**Candidates from crystals of three elements with a target effective hole mass**

To find which of 16 crystals of three elements reaches an effective hole mass of 0.725 mₑ within 0.030 mₑ, the effective hole mass is calculated for one candidate after another with r2SCAN in the unnamed code. From earlier calculations, the band gap values are as follows.

| candidate | structure | band gap (eV) |
|---|---|---|
| Bi2SeO2 | I4/mmm | 0.83 |
| Si4SnC5 | P3m1 | 1.06 |
| ZnSiSb2 | I-42d | 0.83 |
| Zr3HfO8 | R-3m | 3.92 |
| ZnCd2O3 | Cmc2_1 | 0.35 |
| MgZnSe2 | R3m | 2.24 |
| Ga4InP5 | R3m | 1.52 |
| GdSiO | R-3m | 0.73 |
| Zn3HgS4 | P3m1 | 1.27 |
| ScIn3C3 | P6_3/mmc | 0.62 |
| Si3Sn3N8 | Imm2 | 1.99 |
| LuIn3C3 | P6_3/mmc | 0.48 |
| Sc2AlN3 | I4/mmm | 0.67 |
| Li9BiSb2 | Immm | 0.96 |
| Rb2PtCl6 | Fm-3m | 2.14 |
| LiNbS3 | R3c | 1.08 |

The choice follows a trend seen in earlier results for crystals of three elements: where the band gap is larger, the effective hole mass is mostly larger.

For ZnCd2O3, the first candidate, the effective hole mass comes out as 0.239 mₑ. Too low. The next choice is Si4SnC5, whose band gap is larger at 1.06 eV. It yields 0.595 mₑ. From the last two points, a linear estimate points to a band gap of roughly 1.32 eV. Zn3HgS4, with 1.27 eV, is the nearest candidate left. Its result is 0.498 mₑ. Zn3HgS4 does not follow the rule of thumb: its result moved away from the target. Other factors besides band gap play a part. To bring the value up, Ga4InP5 is taken next, with a larger band gap of 1.52 eV. It gives 0.288 mₑ. The result for Ga4InP5 lies further from the target, although the band gap suggested otherwise. The search continues with this in mind. Since the value is below the target, a candidate with a larger band gap follows: Rb2PtCl6, at 2.14 eV. Result: 2.770 mₑ. A linear estimate from the last two results gives a band gap of about 1.63 eV. The closest remaining candidate is Si3Sn3N8 (1.99 eV), which yields 0.734 mₑ. This is the crystal that was looked for, after six runs.